Here's the question: at which pressure does the density of Li6Br3N (Fm-3m) reach 3.67 g/cm³, to within 0.05 g/cm³? We answer it with PBE calculations in Quantum ESPRESSO 7.5. Before guessing, remember that the setting can only be 0, 4, 8, 12 and 16 GPa, because those are the runs we are able to do.

We start at 0 GPa and get 2.68 g/cm³. So far the result is too low. We know that pressure raises the density. That points us to 4 GPa, which comes out at 3.03 g/cm³. If the change were linear, the target would be at about 11.3 GPa. Nearest to that is 12 GPa, and the run there gives 3.50 g/cm³. From a linear estimate based on the last two runs, the target should be near 14.9 GPa, so the next run is at 16 GPa, the nearest available, giving 3.68 g/cm³. So we are within the tolerance of the target and can stop here.

To keep track, the table below lists every run in the order we made them.

```json
[
  {"pressure (GPa)": 0, "density (g/cm³)": 2.68},
  {"pressure (GPa)": 4, "density (g/cm³)": 3.03},
  {"pressure (GPa)": 12, "density (g/cm³)": 3.50},
  {"pressure (GPa)": 16, "density (g/cm³)": 3.68}
]
```